For CdSe (wurtzite), we seek the thickness of a film with (10-10) faces giving a band gap of 1.438 eV, with a tolerance of 0.030 eV, from rSCAN calculations carried out in VASP. All structures used here were relaxed beforehand with PBEsol. Calculations are available only at 3.7, 7.5, 11.2 and 14.9 Å.

We begin at 7.5 Å, which gives 1.718 eV.

With the value too high and only one point available, the direction is unclear. A second run at 14.9 Å gives 1.450 eV. With this, the search for 1.438 eV is complete after two runs.